Finding the biaxial strain in its plane that gives GaIn3Te4 (single layer) the wanted ionisation energy

The question was which biaxial strain in its plane brings the ionisation energy of GaIn3Te4 (single layer) to 5.270 eV, give or take 0.007 eV. I answered it with PBE runs in GPAW. Keep in mind that the settings are limited to 0, +1.5, +3 and +4.5 %.

The starting point was 0 %, which gave 5.409 eV. The value from the first run was too high, and that run already used an extreme setting. So the search can only go one way. +3 % comes next and gives 5.303 eV. From the last two runs, a linear estimate gives roughly +3.9 %. So I ran +4.5 %, the nearest setting. That gave 5.269 eV. This lies within the tolerance of the target. The search took three runs.